Target: a surface energy of 3.573 J/m², within 0.090 J/m², among 10 films that contain molybdenum. Each candidate is calculated in turn using LDA in VASP 6.6.1. Earlier calculations supply the mean nearest-neighbour distance for the candidates, tabulated here.

| candidate | crystal structure | film | mean nearest-neighbour distance (Å) |
|---|---|---|---|
| RbFeMo2O8(10-10) | P-3m1 | 9.7 Å | 1.80 |
| WMo2Si6(001) | C222 | 19.6 Å | 2.51 |
| MoN(10-10) | NiAs type | 5.0 Å | 2.06 |
| W2Mo(10-10) | P-3m1 | 3.8 Å | 2.46 |
| CaMoS2Cl(100) | I-4m2 | 7.6 Å | 2.41 |
| W2MoSi6(001) | C222 | 19.7 Å | 2.51 |
| ZrMo2N3(10-10) | P6_322 | 8.7 Å | 2.10 |
| WMoSi4(100) | C2/m | 11.7 Å | 2.54 |
| WMo4(110) | I4/m | 14.8 Å | 2.64 |
| TaMo4(110) | I4/m | 14.9 Å | 2.63 |

The choice is guided by earlier results for films that contain molybdenum: where the mean nearest-neighbour distance is larger, the surface energy is mostly higher too.

The first candidate is RbFeMo2O8(10-10), with a surface energy of 1.806 J/m².

Below target. Next is CaMoS2Cl(100), whose mean nearest-neighbour distance is larger, at 2.41 Å. It returns 0.398 J/m².

The rule of thumb fails for CaMoS2Cl(100), whose result lies further from the target. The mean nearest-neighbour distance is not the only factor. The search goes on. As the value is below the target, WMo4(110) is chosen next for its larger mean nearest-neighbour distance of 2.64 Å. It yields 3.585 J/m².

This crystal is the one sought, and the search ends.